The question is which of 13 crystals of space group R-3m reaches a maximum zone-centre phonon frequency without LO shift of 659.1 cm⁻¹, to within 20.0 cm⁻¹. Each candidate is calculated separately with PET-OMat-S, using UPET. We already know the mean atomic mass of each candidate. These values are listed here.

```json
[
  {"candidate": "Sn2SeS", "mean atomic mass (u)": 87.11},
  {"candidate": "Ni4CuAgSn2", "mean atomic mass (u)": 80.45},
  {"candidate": "Nb4W3", "mean atomic mass (u)": 131.88},
  {"candidate": "ZnSnTe2", "mean atomic mass (u)": 109.82},
  {"candidate": "MnAl2CoPt4", "mean atomic mass (u)": 118.52},
  {"candidate": "GdInN2", "mean atomic mass (u)": 75.02},
  {"candidate": "Al3Rh", "mean atomic mass (u)": 45.96},
  {"candidate": "Sc6InN7", "mean atomic mass (u)": 34.47},
  {"candidate": "Li3VNi3O8", "mean atomic mass (u)": 25.06},
  {"candidate": "Al4CoNiRu2", "mean atomic mass (u)": 53.46},
  {"candidate": "NaCrS2", "mean atomic mass (u)": 34.78},
  {"candidate": "LaLuH6", "mean atomic mass (u)": 39.99},
  {"candidate": "Hf2Ta3C5", "mean atomic mass (u)": 95.99}
]
```

For crystals of space group R-3m, earlier results give a useful rule: when the mean atomic mass is higher, the maximum zone-centre phonon frequency without LO shift is mostly lower. The choice below follows this rule. We start with Al4CoNiRu2, which gives 340.7 cm⁻¹. The result is below the target. The next choice is a crystal with a lower mean atomic mass: Li3VNi3O8, at 25.06 u. It gives 651.7 cm⁻¹. This crystal meets the target of 659.1 cm⁻¹ within the tolerance. The search ends here, after two runs.